**The strain along [010] under uniaxial stress at which Ti3Sn (Cmcm) reaches a target volume per atom**

At which strain along [010] under uniaxial stress does the volume per atom of Ti3Sn (Cmcm) reach 17.438 Å³, within 0.009 Å³? PBEsol calculations in GPAW answer this. Only -1, 0, +1 and +2 % are available as settings for the runs.

At 0 %, the first calculation yields 17.296 Å³. We know that stretching a crystal usually gives it more volume. With the current value too low, this points to +1 %, which yields 17.361 Å³. A linear estimate puts the target at about +2.2 %. The closest available setting is +2 %, which yields 17.433 Å³. That is close enough to the target 17.438 Å³, and the search ends. It takes three runs in total.